The biaxial strain in the (001) plane required for the mean nearest-neighbour distance of BaCaTi2O6 (P4mm) to reach 2.003 Å, within a tolerance of 0.002 Å, is located by a series of PBE runs in Quantum ESPRESSO. Only the settings -2, -1, 0, +1 and +2 % were accessible to the calculations.

An initial run at 0 % yields 2.022 Å. The current value was too high. Given that stretching a crystal usually moves its atoms apart, a run at -2 % was carried out, and 2.003 Å was found. This result is within the tolerance, so the search was concluded.